Search over biaxial strain in the (001) plane for a target band gap of CdSn2O5 (Cmcm)

Search over biaxial strain in the (001) plane for CdSn2O5 (Cmcm). Target band gap: 0.621 eV within 0.020 eV. Each run is a PBE calculation in VASP 6.6.1. Calculations can be done for -4.5, -3, -1.5 and 0 % and for no other settings.

Starting point: 0 %. Result: 0.353 eV.

An extreme setting was used for the first run. The value it gave was too low. The search can only move one way from there. -1.5 % came next. It gave 0.493 eV.

Drawing a straight line through the two latest runs points to about -2.9 %. So the next run is at -3 %, which gives 0.634 eV.

This is close enough. The search is complete after three runs.

Here are the runs, in the order in which they were done.

```
strain (%)  band gap (eV)
0                   0.353
-1.5                0.493
-3                  0.634
```